**Using strain along [100] under uniaxial stress to adjust the minimum direct gap of Mg3CdF8 (Cmmm)**

The goal is a minimum direct gap of 8.122 eV for Mg3CdF8 (Cmmm), with a tolerance of 0.010 eV. We vary the strain along [100] under uniaxial stress and calculate each case with PBE0@PBE in GPAW 26.7.0. These results rest on structures relaxed with PBEsol, which is another method than the one used here. Only a fixed set of settings can be run: 0, +1.5, +3 and +4.5 %.

Our first run is at 0 %. It yields 8.279 eV.

The first setting tried was the outermost one available. The value it produced was too high. Only one direction is left open. The next run uses +3 % and returns 8.125 eV.

We are now within the tolerance, and the search is complete.